Here I determine the biaxial strain in the (0001) plane at which Y3Sc2InN6 (P3m1) reaches a minimum direct gap of 0.96 eV, within 0.01 eV, by calculation with PW91 in SIESTA 5.4.2. I took the crystal structures from earlier relaxations with PBE. For the calculations, I am limited to -1, -0.5, 0, +0.5 and +1 %.

I start at 0 %, which gives 1.04 eV. The value is above the target. To learn which direction lowers it, I run a second point at +1 % and get 1.11 eV.

The straight line through the last two runs crosses the target at about -1.14 %. I therefore calculate at -1 %, the nearest setting, which yields 0.96 eV. This satisfies the tolerance, so no further run is needed.